There are 9 crystals that contain germanium to choose from. We want one whose shear modulus is 35.20 GPa, within 3.00 GPa, and we calculate one candidate at a time with MACE-MPA-0 in MACE 0.3.16.

We start from values found in earlier calculations. The following table gives the volume per atom for each candidate.

```
candidate     structure  volume per atom (Å³)
PdPtGe2            P4mm                 16.05
Ge3C              P-4m2                 16.89
VPdPt2Si2Ge2         Pm                 15.57
Ta6SiGe            Pm-3                 16.43
Ni5PtSi4Ge2          Pm                 12.63
La3Ge2N3O4         Immm                 13.06
LiAgGe         P6_3/mmc                 17.18
Ru2SiGe          Pmn2_1                 14.39
Co3NiGe2             Pm                 11.62
```

Among crystals that contain germanium, a larger volume per atom has mostly gone with a lower shear modulus in earlier results. This helps us decide which candidate to try. The first candidate is La3Ge2N3O4, which gives 78.68 GPa. That is too high, so next we pick a crystal with a larger volume per atom: PdPtGe2, at 16.05 Å³. It gives 35.79 GPa. The result lies within the tolerance, so we have found the crystal we wanted after two runs.